The aim is the biaxial strain in its plane at which NbSeS (single layer) has a mean nearest-neighbour distance of 2.4979 Å, to within 0.0010 Å. Calculations use GFN1-xTB in tblite. Only the settings 0, +1, +2 and +3 % are available for calculation, and no values in between can be run.

The first run, at 0 %, gives 2.4728 Å. It is known that stretching a crystal usually moves its atoms apart. Because the current value is too low, the next run used +2 % and obtained 2.4887 Å. By a straight line through the last two runs, the target lies at about +3.2 %. Taking the nearest setting, +3 %, the result is 2.4973 Å. That result is within the tolerance, and the search stops after three runs.